## Screening films that contain iron by density of states near the Fermi level

Which of these 12 films that contain iron has a density of states near the Fermi level of 0.800 states/eV per atom, within 0.030 states/eV per atom? We find out by calculating one candidate after another with PBEsol in GPAW. Earlier calculations give the mean nearest-neighbour distance for each candidate, as follows.

```
candidate       crystal structure                     film  mean nearest-neighbour distance (Å)
Fe3Te4S2(010)                   –    9 Å, S at the surface                                 2.35
Fe2Co3Si4(111)                  –   9 Å, Fe at the surface                                 2.28
FeAg(111)                       –   9 Å, Fe at the surface                                 2.71
FeB4(010)                    Pnnm                    7.9 Å                                 1.74
KFe2As2(101)               I4/mmm                    3.6 Å                                 2.51
FeCo(001)                    Imma                    7.9 Å                                 2.39
Fe2Si(10-10)                P-3m1                   13.5 Å                                 2.35
FeCoB(010)                   Ima2                    5.0 Å                                 1.99
Fe2CoNi(110)               P4/mmm                    8.1 Å                                 2.38
Fe2Au3(111)                     –  12 Å, Fe at the surface                                 2.71
FeNi(100)                  P4/nmm                    7.3 Å                                 2.39
GaFe3(111)             Cu3Au type                    8.3 Å                                 2.49
```

Earlier results for films that contain iron show that those with a larger mean nearest-neighbour distance mostly have a higher density of states near the Fermi level. That guides the choice here. The first run, for Fe2Si(10-10), gives 0.723 states/eV per atom. Since that is too low, we pick a crystal with a larger mean nearest-neighbour distance, namely FeCo(001) at 2.39 Å. It gives 0.797 states/eV per atom. That matches the target of 0.800 states/eV per atom, so this crystal is the one, found after two runs.